Tuning the lattice parameter a of MgZnO2 (Pm) by share of Zn replaced by Cd

Calculations with BLYP in VASP were used to locate the share of Zn replaced by Cd at which the lattice parameter a of MgZnO2 (Pm) came to 5.73 Å, within 0.02 Å. Only the settings 0, 33.3, 66.7 and 100 % were available for the calculations.

At 66.7 %, the initial run resulted in 5.93 Å. The result exceeded the target. Since one run could not indicate the direction, a further run followed at 100 %, which gave 6.01 Å.

Reversing the direction of the last step, a run at 33.3 % gave 5.80 Å. A linear estimate from the last two runs placed the target near 11 %. The run at 0 %, the closest available setting, yielded 5.69 Å. No available setting met the target. The target of 5.73 Å lay between the results for 0 % and 33.3 %, which are neighbouring settings, but neither result fell within the tolerance. The closest was 0 %, with 5.69 Å. Linear interpolation between the two results placed the target at about 12 %.